**Using the thickness of a film with (11-20) faces to reach a target mean nearest-neighbour distance for Al2AsP (R3m)**

Suppose we need the mean nearest-neighbour distance of Al2AsP (R3m) to be 2.3738 Å, to within 0.0020 Å. At which thickness of a film with (11-20) faces does that happen? Calculations with PBEsol in GPAW 26.7.0 can tell us. Before you choose, check which settings are available. The calculations exist only for 3.9, 7.9, 11.8 and 15.8 Å.

At 3.9 Å, the first run comes out at 2.3320 Å.

At this point the search has one direction open: the first run used an end setting and its value was too low. So 7.9 Å is next, and it gives 2.3672 Å.

The direction was right, yet the step was too small. Going on to 11.8 Å gives 2.3746 Å.

Here the result matches the target of 2.3738 Å within the tolerance, and the search ends.